## Determination of the biaxial strain in the (001) plane at which ZrHfO4 (P-4m2) attains a target mean nearest-neighbour distance

We searched for the biaxial strain in the (001) plane that brought the mean nearest-neighbour distance of ZrHfO4 (P-4m2) to 2.0962 Å, within 0.0020 Å, using rev-vdW-DF2 calculations performed with CP2K. The grid of settings comprised -1.2, 0, +1.2 and +2.4 % only.

Starting at 0 %, we obtained 2.0737 Å. The value obtained so far was too low. Since stretching a crystal usually moves its atoms apart, the next run used +1.2 %, which gave 2.0857 Å. A straight line through the last two runs reached the target at about +2.2 %. The nearest available setting was +2.4 %, which gave 2.0974 Å. The value was within the tolerance, and the search was complete after three runs.